Setting the surface energy of YGa3 (Cu3Au type) by adjusting the thickness of a film with (111) faces

This page records a search for the thickness of a film with (111) faces at which the surface energy of YGa3 (Cu3Au type) comes to 1.08 J/m², with a tolerance of 0.01 J/m². All runs use PBEsol in GPAW. Only the settings 7.3, 9.7, 12.2 and 14.6 Å are available for runs.

The search begins with a run at 12.2 Å, giving 1.05 J/m². This is below the target. With only one point, the direction is not yet clear, so we try 7.3 Å next, which gives 1.12 J/m².

Since the results at 7.3 Å and 12.2 Å bracket the target, we try 9.7 Å, which lies between them, and get 1.08 J/m². The result lies within the tolerance, which ends the search after three runs.